The task is to identify, among 10 crystals that contain tungsten, a crystal whose shear modulus equals 35 GPa within 4 GPa. Calculations are performed with SevenNet-0 in SevenNet for one candidate at a time.

The starting point is the volume per atom of the candidates, taken from earlier calculations and given in the following table.

```
candidate   structure  volume per atom (Å³)
HfW3Mo2N6        C2/m                10.419
WMo3N4           C2/m                10.241
Zr2TaWSi4          Pm                16.207
NbWC           P4/nmm                13.065
Ta5RuW4        P4/mmm                16.917
TiTaW2           Cmm2                16.705
ZrHf3WMoN6         R3                11.233
Co3W3Si2Ge      P-62m                13.051
W2MoSi6          C222                13.618
ZrTaW2           P2/m                18.140
```

Among crystals that contain tungsten, a larger volume per atom has in earlier results mostly gone together with a lower shear modulus. The search uses this to decide which candidate to try.

For Zr2TaWSi4, with which the search opens, the result is 52 GPa. Because the last result is too high, we move to Ta5RuW4, whose volume per atom of 16.917 Å³ is larger. The calculation yields 42 GPa. Since the result lies above the target, we turn to a crystal with a larger volume per atom, namely ZrTaW2 at 18.140 Å³. It gives 17 GPa. The search ends here without a match. Judging from the results so far and the rule that guided the selection, the sought crystal should have a volume per atom between 16.917 Å³ and 18.140 Å³, yet none of the untried candidates falls within that interval. The closest result was that of Ta5RuW4, with 42 GPa.